### Finding a target minimum direct gap among crystals that contain lead

The question was which of 15 crystals that contain lead had a minimum direct gap of 2.33 eV, within 0.10 eV. It was answered by LDA calculations in ABINIT, one candidate after another. For each candidate, the formation energy from earlier calculations is given here.

```
candidate           structure  formation energy (eV/atom)
SrZr2PbO6               Fm-3m                      -3.173
CaPbF6                  Fm-3m                      -2.872
Pb3TeSeS                 P3m1                      -0.491
SrHf2PbO6               Fm-3m                      -3.324
Si2SnPbO8                Cmmm                      -2.170
ZrTiPb2O6                I4mm                      -2.707
PbSb2O6                 P-31m                      -1.647
CdPb2SeS2               P-3m1                      -0.564
SrTi2PbO6               Fm-3m                      -3.109
ZrTiPb2S2O4              I4mm                      -2.196
Ba2ZrPbO6              P4/mmm                      -2.832
PbZrO3       cubic perovskite                      -2.730
Ta2PbO6                 P-31m                      -2.862
ZrTiPb2O6                P4mm                      -2.700
WPbO4                  I4_1/a                      -2.193
```

Among crystals that contain lead, a higher formation energy mostly went with a smaller minimum direct gap in earlier results, and the search made use of this.

The search began with CdPb2SeS2, whose minimum direct gap came out as 0.59 eV. Being too low, this pointed to a crystal with a lower formation energy. The choice was Si2SnPbO8, with -2.170 eV/atom, and it gave 1.17 eV. The result was below the target, and the next candidate was chosen with a lower formation energy. This was SrZr2PbO6 (-3.173 eV/atom), which gave 3.14 eV. A linear estimate from the last two results placed the target near a formation energy of -2.761 eV/atom. The closest remaining candidate was PbZrO3, at -2.730 eV/atom, which gave 2.37 eV. With this, the crystal matching 2.33 eV had been found, after four runs.